Locating a target minimum direct gap for Al4AsP3 (Amm2) by scanning the biaxial strain in the (001) plane

The target is a minimum direct gap of 2.180 eV (within 0.004 eV) for Al4AsP3 (Amm2). Calculations with G0W0@PBE in VASP 6.6.1 locate the required biaxial strain in the (001) plane. Geometry relaxation had been carried out with PBE before these calculations. Runs are available at -1, 0, +1 and +2 % and at no intermediate values.

A first calculation at 0 % returns 2.167 eV.

The value falls short of the target. Since a single run gives no direction, we try -1 % next, obtaining 2.178 eV.

The result agrees with the target of 2.180 eV within the tolerance, and the search is complete.